Finding the share of Mo replaced by W that gives CrMoN2 (P-3m1) a target lattice parameter c

This page tracks a search for the share of Mo replaced by W that brings the lattice parameter c of CrMoN2 (P-3m1) to 5.39 Å within 0.01 Å, with each run done in UPET at the PET-OMat-S level. Only the settings 0, 25, 50, 75 and 100 % are available for runs, so the search is limited to these.

A first run at 100 % comes out at 5.48 Å.

The first run used the setting at the very end of the range, and its result came out too high. That leaves only the settings on one side of it, so the next run used 50 %, which gave 5.43 Å.

A linear estimate based on the last two runs suggests about 10 %, so the next run is at 0 %, which comes out at 5.39 Å.

The result is within the tolerance, which completes the search after three runs.